We search 13 crystals of space group Pmm2 for a formation energy of −0.62 eV/atom, within 0.10 eV/atom, calculating one candidate at a time with SevenNet-0 in SevenNet 0.13.0.

Our starting point is the mean atomic mass of each candidate, listed below.

```
candidate,mean atomic mass (u)
Sc2NbPb4BiO12,70.6
Zn8Te3Se3S2,75.4
In2NiCuAg4,97.9
Fe2CoNiPt3Rh,114.7
ZrRuPb2O6,70.3
ZrHf3Se8,104.9
LiHf2AlO6,48.7
BaSrHfPbO6,70.7
TiSnPb2O6,67.7
ZnCdHg2Te4,136.2
Al5GaAs6,54.5
Ba2ScNbO6,50.9
Al6Ni3Rh2Ru,53.7
```

Earlier results for crystals of space group Pmm2 show that those with a higher mean atomic mass mostly have a higher formation energy. We use this to guide the choice. We begin the search with ZrRuPb2O6 and obtain −1.69 eV/atom. Too low. A higher mean atomic mass should help, so we try ZrHf3Se8 (104.9 u) and get −1.15 eV/atom. That is too low, so we turn to a crystal with a higher mean atomic mass: Fe2CoNiPt3Rh, with 114.7 u. It gives −0.09 eV/atom. After three runs, we stop the search. The rule and the results point to a mean atomic mass between 104.9 u and 114.7 u, and no candidate we have not yet tried lies in that window. ZrHf3Se8 comes closest, with −1.15 eV/atom.